The question addressed here is which biaxial strain in the (001) plane brings the strain normal to the plane of Sn3PbTe2Se2 (I4/mmm) to −0.267 %, to within 0.030 %, and it is answered by a series of LDA calculations with GPAW. Only the settings -3, -1.5, +1.5 and +3 % are admissible in the runs, which means that the search proceeds over these values alone.

A first calculation at +1.5 % gives a value of −0.131 %. As the current result is too high and a crystal that is stretched in a plane usually gets thinner across it, the search continues on the side this indicates, with +3 %. That run gives −0.269 %. With this value inside the tolerance, the search is complete after two runs.